Locating the share of Te replaced by Se at which CdTe (wurtzite) attains a given mean nearest-neighbour distance

Using PBE in GPAW 26.7.0, we determined the share of Te replaced by Se required for the mean nearest-neighbour distance of CdTe (wurtzite) to equal 2.8589 Å within 0.0090 Å. Runs are available at 0, 25, 62.5, 87.5 and 100 % and at no other settings.

The first run was performed at 62.5 % and gave 2.7135 Å. The result lies below the target. To establish the trend, a second point was calculated at 87.5 %, giving 2.6886 Å.

The value departed further from the target, so the search was reversed and a calculation at 25 % gave 2.7517 Å. The change was in the correct direction but insufficient, and we therefore proceeded to 0 %, which yielded 2.8556 Å. The result is within the tolerance, and no further runs were needed. In total the search took four runs.